From 13 crystals that contain oxygen, a crystal is to be identified whose mean nearest-neighbour distance is 1.8054 Å, within 0.0200 Å. The mean nearest-neighbour distance is obtained one candidate at a time from r2SCAN calculations in the unnamed code.

Already known for all candidates is the mean atomic mass, listed in the table below.

\begin{tabular}{lr}
\hline
candidate & mean atomic mass (u) \\
\hline
Cu8SeO3 (F-43m) & 53 \\
SnSeO5 (Pnma) & 40 \\
ZrHfPb2O6 (P4/mmm) & 78 \\
ScAl2InCd2O8 (Pm) & 40 \\
ZrSO (P4/nmm) & 46 \\
Ta2O5 (C2/m) & 63 \\
CO2 (P6\_422) & 15 \\
KYNiO3 (Imm2) & 39 \\
LaYO3 (P3m1) & 55 \\
Sr2NbPbO6 (I4/m) & 57 \\
Al4Ga4Si3GeO20 (P1) & 27 \\
AlGaAg2O4 (P-3m1) & 47 \\
Y2CN2O2 (P-3m1) & 36 \\
\hline
\end{tabular}

Since earlier results for crystals that contain oxygen show that a higher mean atomic mass mostly accompanies a larger mean nearest-neighbour distance, this relation serves as a guide in choosing among the candidates. For ScAl2InCd2O8, the first candidate, the calculation gives 1.9818 Å. The value is too high. Taking Al4Ga4Si3GeO20 next, whose mean atomic mass is 27 u and thus lower, gives 1.7288 Å. The last two results, joined by a straight line, point to a mean atomic mass of about 31 u. The nearest candidate left is Y2CN2O2 (36 u), which gives 1.7972 Å. This crystal is therefore the one sought, and the search ends.